## Finding a crystal with a set maximum gap near the Fermi level among point defects in crystals that contain titanium

This search covers 12 point defects in crystals that contain titanium. The target is a maximum gap near the Fermi level of 4.16 eV, with a tolerance of 0.10 eV, and I calculate the candidates singly with HSE06 in the unnamed plane-wave code.

For each candidate, the distance to the site's neighbours from earlier calculations is listed below.

| candidate | crystal structure | defect | mean distance to neighbours (Å) |
|---|---|---|---|
| BaTiO3 | R3m | 11.1% Si | 2.0341 |
| TiO2 | I4_1/amd | Y-doped, cell of 54 atoms | 2.1700 |
| Ti4Bi2O11 | C2/m | S-doped, cell of 34 atoms | 2.3521 |
| BaTiS4 | C2/c | Zr-doped, cell of 48 atoms | 2.5723 |
| CaTiGeO5 | C2/c | Cl-doped, cell of 32 atoms | 2.1765 |
| Sr2TiO4 | I4/mmm | Se-doped, cell of 35 atoms | 2.4076 |
| TiBi2O5 | Cmc2_1 | P-doped, cell of 32 atoms | 2.3792 |
| Sr3Ti2O7 | I4/mmm | Se-doped, cell of 48 atoms | 2.4101 |
| MgTi2O5 | Cmcm | Zr-doped, cell of 48 atoms | 2.0745 |
| PbTiO3 | P4mm | Au-doped, cell of 40 atoms | 2.0522 |
| Zr3TiO8 | P-43m | Hf-doped, cell of 48 atoms | 1.9941 |
| Ti3PbO7 | P2_1/m | Sn-doped, cell of 44 atoms | 2.4089 |

To choose the next candidate, I relied on earlier results for point defects in crystals that contain titanium: in these, a larger distance to the site's neighbours mostly comes with a smaller maximum gap near the Fermi level.

The first calculation, for Sn-doped Ti3PbO7, gives 2.70 eV. The value is too low. So the next pick is Y-doped TiO2, whose distance to the site's neighbours is smaller, at 2.1700 Å. It gives 2.76 eV. Since the result is too low, I moved to BaTiO3 with 11.1% Si, whose distance to the site's neighbours is smaller at 2.0341 Å. The result is 4.10 eV. I therefore ended the search here, since this is the crystal I set out to find.